Calculations with PBE in VASP are used to find at which biaxial strain in the (001) plane the volume per atom of Al3Ag (P4/mmm) comes to 16.225 Å³, within 0.040 Å³. Runs could be performed at -3, -2, -1 and 0 % and at no other settings.

At 0 %, the first run yields 16.721 Å³. The value so far was too high. Since stretching a crystal usually gives it more volume, the next run moved to -2 %, which gave 16.244 Å³. The result falls within the tolerance, which concluded the search.